Using PBE in Quantum ESPRESSO, we look for the thickness of a film with (110) faces at which RbAu (CsCl type) reaches a minimum direct gap of 0.93 eV, allowing a deviation of 0.02 eV. Runs exist for 8.9, 11.9, 14.8 and 17.8 Å and for no other settings, so the question has to be answered on this grid.

We start at 8.9 Å and obtain 1.17 eV. Since the first run, made at the end of the range, gave a value that was too high, every setting that could lower it lies on the same side. We take 14.8 Å next and find 0.82 eV. The target is now enclosed by the runs at 8.9 Å and 14.8 Å. A run at 11.9 Å, in between, gives 0.94 eV. This agrees with the target within the tolerance, which concludes the search.